**Screening crystals that contain aluminium for a target c-axis lattice thermal conductivity at 300 K**

Which of 12 crystals that contain aluminium has a c-axis lattice thermal conductivity at 300 K of 36.08 W/(m K), within 3.00 W/(m K)? This was determined by calculating the c-axis lattice thermal conductivity at 300 K of one candidate at a time in the unnamed code with PBEsol.

Earlier calculations provide Debye temperature for all candidates, as summarised below.

| candidate | structure | elastic Debye temperature (K) |
|---|---|---|
| AlGa4N5 | R3m | 650.8 |
| AlIn5As3P3 | P3m1 | 282.7 |
| AlIn4As5 | R3m | 255.4 |
| Al7As6P | R3m | 397.1 |
| AlGaInAs3 | P3m1 | 304.2 |
| AlN | wurtzite | 914.5 |
| Sc3AlInN5 | R3m | 741.6 |
| AlGa4P5 | R3m | 447.1 |
| Sc2AlIn2N5 | R-3m | 648.8 |
| ScAl5N6 | P3m1 | 766.9 |
| AlAgHg2Te4 | I-42m | 159.9 |
| GaAlAs2 | P3m1 | 348.6 |

Among crystals that contain aluminium, Debye temperature and c-axis lattice thermal conductivity at 300 K mostly rise together according to earlier results. This trend was used to pick the next candidate.

Starting with AlGaInAs3, a value of 13.87 W/(m K) is found.

As the result is below the target, GaAlAs2 was chosen next for its higher Debye temperature (348.6 K). This gives 21.43 W/(m K).

The value is too low. A candidate with a higher Debye temperature, Al7As6P at 397.1 K, was calculated next and yields 37.48 W/(m K).

With the target of 36.08 W/(m K) matched within tolerance, the search ends at this crystal after three runs.